# A search over the strain along [1-100] under uniaxial stress for a target volume per atom of Cd3Te2Se (P3m1)

Calculations with PET-MAD-S 1.6 in UPET are used to find a strain along [1-100] under uniaxial stress for Cd3Te2Se (P3m1). At that setting, the volume per atom should equal 33.17 Å³ within 0.01 Å³. Only the settings -0.5, 0, +0.5 and +1 % can be computed. Values between them are not available.

At 0 %, the starting point, the value is 33.07 Å³.

So far the result is too low. It is known that stretching a crystal usually gives it more volume. The search therefore moves to +1 %. The value there is 33.16 Å³.

This is within the tolerance. No further run is needed.